## Screening crystals of space group Pmmm for a target longitudinal speed of sound

The task is to find which of 10 crystals of space group Pmmm has a longitudinal speed of sound of 3.8 km/s, within 0.1 km/s. The longitudinal speed of sound is calculated for one candidate at a time with MACE-MPA-0 in MACE.

Earlier calculations give the following values of volume per atom for the candidates.

| candidate | volume per atom (Å³) |
|---|---|
| FeCu2Mo | 12.936 |
| FeNiPdPt | 13.702 |
| NiPd3Si8 | 15.690 |
| Hf4AlGaPt2 | 18.287 |
| HfTi3C2N2 | 10.464 |
| Al8CoNi7 | 11.957 |
| FeNi2 | 11.264 |
| AlCu2Au | 14.096 |
| ZrTiSi2 | 16.550 |
| ZrHf3C3O | 12.462 |

For crystals of space group Pmmm, earlier results indicate that the longitudinal speed of sound is mostly lower where the volume per atom is larger. This trend is used to select the next candidate.

1. The first candidate is ZrHf3C3O, with a calculated longitudinal speed of sound of 6.5 km/s.
2. With the value too high, the next choice is ZrTiSi2, whose volume per atom of 16.550 Å³ is larger. The calculation gives 5.9 km/s.
3. As the result lies above the target, Hf4AlGaPt2 is chosen next for its larger volume per atom of 18.287 Å³. It yields 3.9 km/s.

The value is within the tolerance of the target, so this is the crystal that was looked for, and three runs were needed.